Which of 17 crystals of three elements has a Debye temperature of 652.85 K, within 20.00 K? The Debye temperature is calculated with PET-OMat-S+D3(BJ) in UPET 0.3.1, one candidate at a time.

The candidates are listed with their known mean atomic masses:

| candidate | structure | mean atomic mass (u) |
|---|---|---|
| Ga3InP4 | P-4m2 | 55.99 |
| MgSnN2 | R-3m | 42.76 |
| MgSn2I6 | P-31m | 113.68 |
| Al4As3P | P-43m | 45.46 |
| B2PN | Cm | 16.65 |
| Ga3InSb4 | P-4m2 | 101.38 |
| ZnHg2S3 | I-4m2 | 93.79 |
| Hf5GeN8 | R-3m | 76.94 |
| YScN2 | I4_1/amd | 40.47 |
| Sr6GeO8 | Fm-3m | 48.42 |
| LuVS4 | I4_1/amd | 59.03 |
| Al6TeO12 | R-3 | 25.34 |
| MgCdSe2 | R3m | 73.66 |
| InPS4 | I-4 | 45.67 |
| LiInC | half-Heusler | 44.59 |
| CaLiSb | P4/nmm | 56.26 |
| HfSO | P2_13 | 75.52 |

Previous results show that, for crystals of three elements, the mean atomic masses and Debye temperatures mostly move in opposite directions: a higher mean atomic mass goes with a lower Debye temperature. The choice was made accordingly.

HfSO is calculated first: 356.60 K.

Too low. Next is YScN2, whose mean atomic mass is lower (40.47 u). Result: 712.51 K.

The target corresponds, by a straight line through the two latest results, to a mean atomic mass of about 46.35 u. InPS4 is closest at 45.67 u. It gives 223.14 K.

Since the result is too low, MgSnN2 follows, its mean atomic mass being lower at 42.76 u. It gives 639.42 K.

With this result the search ends, since this crystal is the one being looked for.